For K3TaNb2O9 (Amm2), the biaxial strain in the (100) plane is varied until the mean nearest-neighbour distance is within 0.002 Å of 2.068 Å. All runs use PBEsol in VASP. Calculations are available only at 0, +1.5, +3 and +4.5 %.

The first run, at 0 %, gives 2.096 Å. The search started at an end of the setting range. That run gave a value above the target, so the remaining candidates all lie on one side of it. +1.5 % is next and gives 2.080 Å. The last two runs, joined by a straight line, give an estimate of +2.6 %. At +3 %, the nearest setting available, the result is 2.067 Å. This is within the tolerance, and the search ends.